### Setting the ionisation energy of TiO2 (I4_1/amd) by means of thickness of a film with (110) faces

The ionisation energy of TiO2 (I4_1/amd) depends on the thickness of a film with (110) faces. The aim is a value of 7.06 eV, within 0.03 eV. The runs use r2SCAN+rVV10 in the unnamed code. Calculations are available only at 4, 6.7, 9.3 and 12 Å.

The first run is at 4 Å. It gives 6.28 eV. The first run used an extreme setting. Its value was too low. Only settings on one side remain. The next run uses 6.7 Å. It gives 6.78 eV.

The value moved toward the target but did not reach it. A run further on, at 12 Å, gives 7.06 eV. This value is close enough to the target. The search is complete.